Searching crystals that contain tungsten for a wanted value of effective hole mass

We searched among 11 crystals that contain tungsten for one with an effective hole mass of 1.04 mₑ, within 0.01 mₑ, calculating the effective hole mass of one candidate at a time with optB88-vdW in CP2K. All crystal structures had been relaxed beforehand with PBE+D3(BJ). The minimum direct gap of each candidate was already known from earlier calculations and is listed below.

```
candidate          minimum direct gap (eV)
WMoTe2Se2 (P3m1)                       1.2
WMoS4 (P-6m2)                          1.6
WMoSe4 (Pmma)                          1.1
WMo3S8 (P-6m2)                         1.6
W2Mo2Se7S (P3m1)                       0.8
W2Se3S (Cm)                            1.3
W2TeSe3 (P2_1/m)                       1.0
W2TeSe3 (Pmc2_1)                       1.0
WMo3Se8 (Imm2)                         1.2
W3MoS8 (Imm2)                          1.6
WMoTeSe3 (Pmn2_1)                      1.0
```

Earlier data on crystals that contain tungsten showed a larger minimum direct gap mostly paired with a smaller effective hole mass. The next candidate was chosen with this in mind. For the first candidate, WMoS4, the calculation gave 0.68 mₑ. The value lay below the target, so the search moved to a smaller minimum direct gap. For W2Mo2Se7S, with 0.8 eV, the calculation gave 1.04 mₑ. For W2Mo2Se7S, the calculation gave 1.04 mₑ, which met the target of 1.04 mₑ.